The question is which of 12 crystals that contain tin has a volume per atom of 20.979 Å³, within 0.600 Å³. We calculate the volume per atom for one candidate at a time, with PBE in VASP 6.6.1.

The table below lists the mean atomic mass of each candidate, which is already known.

| candidate | structure | mean atomic mass (u) |
|---|---|---|
| Si2SnC5 | P3m1 | 29.37 |
| LaGaFe2Sn2 | P2_1/m | 92.96 |
| CuAgSnBi | P3m1 | 124.78 |
| NbSnPb2O6 | P4/mmm | 72.20 |
| SiGe5Sn2 | P-42m | 78.58 |
| Si4Ge5Sn | I-4m2 | 59.42 |
| Co2NiSn6 | P-3m1 | 98.76 |
| ZrRuSn2O6 | R3m | 52.57 |
| ZnSnSe2 | P4/mmm | 85.51 |
| MgAuSn | half-Heusler | 113.33 |
| Hf2TiSnO8 | P-42m | 54.30 |
| Ge2SnTe2Se | Imm2 | 99.69 |

Among crystals that contain tin, a higher mean atomic mass mostly goes with a larger volume per atom, as earlier results show. We use this to choose which candidate to calculate. Run 1: ZrRuSn2O6, which gives 13.835 Å³. Too low. The next candidate should have a higher mean atomic mass, so we take Co2NiSn6, whose mean atomic mass is 98.76 u. Result: 20.215 Å³. Joining the two latest results by a straight line, we expect the target near a mean atomic mass of 104.29 u. We take Ge2SnTe2Se, whose mean atomic mass of 99.69 u is nearest, and obtain 28.372 Å³. The search ran for three runs and did not find the wanted crystal. Both the rule that steered it and the results so far call for a mean atomic mass between 98.76 u and 99.69 u. The list of untried candidates contains no crystal with a mean atomic mass in that range. The closest result was that of Co2NiSn6, 20.215 Å³.